The band gap of crystals that contain selenium: a targeted search

The question addressed here is which of 15 crystals that contain selenium reaches a band gap of 2.514 eV, allowing a deviation of 0.070 eV. Candidates were calculated singly with LDA in Quantum ESPRESSO 7.5. All calculations start from structures relaxed with r2SCAN.

Each candidate is listed below together with its known mean atomic mass.

```
candidate      structure  mean atomic mass (u)
Zn3Cd2SeS4            Cm                 62.82
InAuSe2            P-4m2                117.43
GaCuSe2            I-42d                 72.80
PtSe           rock salt                137.03
NaLiTa2Se6          Cmmm                 86.57
Pt4SeS3            Pm-3m                119.43
GaSe                Pnnm                 74.35
CuRh2Se4          spinel                 83.61
MgCdSe2            P-3m1                 73.66
Zn2BeSe2S           Imm2                 54.96
Cd2TeSe             P3m1                107.85
Mg2Ag4GeSnSe8         C2                 81.45
ZnSe            wurtzite                 72.18
Mg4Se3S             P3m1                 45.77
ZnCd3Te3Se           R3m                108.05
```

Among crystals that contain selenium, a higher mean atomic mass has in earlier results mostly gone together with a smaller band gap, and the search makes use of this. The search begins with GaSe, which gives 0.905 eV. To raise the result, a candidate with a lower mean atomic mass is needed. Zn2BeSe2S, at 54.96 u, gives 1.835 eV. The value lies below the target. Mg4Se3S, whose mean atomic mass is lower at 45.77 u, is therefore calculated next and gives 2.522 eV. Since the value is within the tolerance, this crystal is identified as the one sought, and no further candidates need to be examined.